Selecting one of the crystals that contain tin by its density

This search goes through 9 crystals that contain tin to find a density of 6.2 g/cm³ within 0.2 g/cm³. The calculations use PBE in GPAW, one candidate at a time. Below, each candidate is listed with its known mean atomic mass.

| candidate | mean atomic mass (u) |
|---|---|
| Sn3C (P3m1) | 92.04 |
| Au2SnPbO4 (P-3m1) | 97.98 |
| BaCaSn2O6 (Fm-3m) | 51.08 |
| HfSn3C4 (P-43m) | 72.83 |
| Ni3Ag3Sn2 (Pm) | 92.14 |
| Ga3Au3Sn2 (Pmm2) | 129.69 |
| Si6Ge5Sn2C3 (C2) | 50.32 |
| Si2Sn (antifluorite) | 58.29 |
| ZnSnO2 (P-4m2) | 54.02 |

Among crystals that contain tin, a higher mean atomic mass mostly goes with a higher density. This is known from earlier results. We use it to choose the next candidate.

1. The first calculation, for Ni3Ag3Sn2, gives 9.4 g/cm³.
2. Since the value is too high, Si6Ge5Sn2C3 is taken next for its lower mean atomic mass of 50.32 u. The result is 4.5 g/cm³.
3. The last two results, joined by a straight line, point to a mean atomic mass of about 64.83 u. Si2Sn is nearest among those left (58.29 u) and gives 4.1 g/cm³.
4. Contrary to the expected trend, Si2Sn lies further from the target. The mean atomic mass alone does not decide the outcome. Since the value is too low, Sn3C is taken next for its higher mean atomic mass of 92.04 u. The result is 6.3 g/cm³.

The result agrees with the target of 6.2 g/cm³ within the tolerance. This crystal is the one looked for.